The question was which of 11 crystals of space group Pm had a mean nearest-neighbour distance of 2.4322 Å, within 0.0200 Å. I calculated the mean nearest-neighbour distance for one candidate at a time with PET-MAD-S 1.6 in UPET. The mean atomic mass of each candidate was already known and is listed below.

| candidate | mean atomic mass (u) |
|---|---|
| Al2InBAs4 | 60 |
| AlGa7SbAs5P2 | 67 |
| Al3InP4 | 40 |
| GaIn7As8 | 92 |
| TaW2Mo3 | 139 |
| Si3Ge5 | 56 |
| MgZn7Te8 | 94 |
| HfMoO5 | 51 |
| Ti2PdPtSi4 | 64 |
| Al2Ga3InAs4P2 | 62 |
| Cd10Te8SeS | 113 |

In earlier results for crystals of space group Pm, the mean nearest-neighbour distance was mostly larger when the mean atomic mass was higher, which I used to pick the next candidate.

The first candidate was Ti2PdPtSi4, and its mean nearest-neighbour distance came out as 2.4644 Å. That was too high, so I took a crystal with a lower mean atomic mass next: Al2InBAs4, with a mean atomic mass of 60 u. It gave 2.3038 Å. The result fell short, so the next pick was Al2Ga3InAs4P2, which has a higher mean atomic mass (62 u). That gave 2.4184 Å. Since that was close enough to 2.4322 Å, this crystal was the one sought.